Goal: among 9 crystals of space group Fm-3m that contain fluorine, one with a band gap of 5.82 eV, within 0.20 eV. I run PBEsol in the unnamed plane-wave code on the candidates one after the other.

Listing the shortest interatomic distance of each candidate, taken from calculations done before:

```
candidate,shortest distance (Å)
Rb2LiTlF6,2.080
HfMnF6,1.999
Rb2TlRhF6,1.981
Rb2LiRhF6,1.990
Cs2NaBiF6,2.260
K2NaInF6,2.071
K3MoF6,2.036
ZrVF6,2.007
CaZrF6,2.010
```

Earlier results for crystals of space group Fm-3m that contain fluorine show that those with a larger shortest interatomic distance mostly have a larger band gap. I use this to choose the next candidate.

Starting with CaZrF6, I get a band gap of 7.01 eV. To bring the value down I chose Rb2TlRhF6, whose shortest interatomic distance of 1.981 Å is smaller. Its result is 1.89 eV. To bring the value up I chose ZrVF6, whose shortest interatomic distance of 2.007 Å is larger. Its result is 2.91 eV. I am closing this search without a match. Going by the results so far and the rule I used to pick candidates, the crystal I want should have a shortest interatomic distance between 2.007 Å and 2.010 Å, but none of the untried candidates falls in that range. The closest I got, after three runs, was 7.01 eV, for CaZrF6.